Here we search for the strain along [110] under uniaxial stress that gives ZnSe (zinc blende) a minimum direct gap of 1.177 eV, to within 0.005 eV. The calculations are done with PBEsol, using the unnamed code. Before we look for an answer, keep in mind that calculations can only be run at a fixed set of settings, namely 0, +0.75, +1.5 and +2.25 %.

The first run, at 0 %, gives 1.239 eV.

A value that is too high at an extreme setting narrows the search a good deal: only the settings on one side are left. Following this, we move on to +0.75 %. The calculation gives 1.206 eV.

The last two runs define a straight line, and that line reaches the target near +1.41 %. The closest setting on offer is +1.5 %. It gives 1.175 eV.

That result lies within the tolerance, and we can stop here. The search took three runs.